Minimum direct gap of AlGa3B2N6 (Cm) as a function of pressure

Which pressure gives AlGa3B2N6 (Cm) a minimum direct gap of 3.114 eV, within 0.008 eV? Runs with PBE in GPAW settle it. Atomic positions and cells were first relaxed with PBEsol. The search is limited to 0, 4, 8 and 12 GPa, as runs at other settings are not possible.

A run at 0 GPa yields 2.946 eV.

Starting at the extreme setting left a value that is too low. Every remaining setting lies on one side. The next run uses 4 GPa and gives 3.013 eV.

Right direction, too short a step. The next run goes on to 12 GPa and gives 3.111 eV.

Close enough to the target. Search finished after three runs.